The question is which of 11 crystals of space group C2/c has a shear modulus of 91.68 GPa, within 4.00 GPa. I calculate the shear modulus with PBE in the unnamed plane-wave code, one candidate at a time.

Here is the volume per atom for each candidate, as known from earlier calculations.

| candidate | volume per atom (Å³) |
|---|---|
| ScTaO4 | 11.311 |
| Cr2F5 | 13.420 |
| BaNaCuO2 | 18.098 |
| YScGaN3 | 12.211 |
| YScAlN3 | 11.765 |
| Sr2Ca | 50.343 |
| BaCuAgO2 | 18.095 |
| YTaO4 | 12.542 |
| BaS2 | 29.959 |
| LaTaO4 | 14.100 |
| ScGaInN3 | 11.510 |

For crystals of space group C2/c, earlier results show the shear modulus mostly falling as the volume per atom rises. I use this to pick the next candidate. I start with LaTaO4, which gives 50.23 GPa. The value is too low. Next is ScGaInN3, with a smaller volume per atom of 11.510 Å³, and it gives 103.21 GPa. Going by a straight line through the last two results, the target lies near a volume per atom of 12.074 Å³. The closest remaining candidate is YScGaN3, at 12.211 Å³, which gives 90.01 GPa. That is within the tolerance, so this is the crystal the search was for.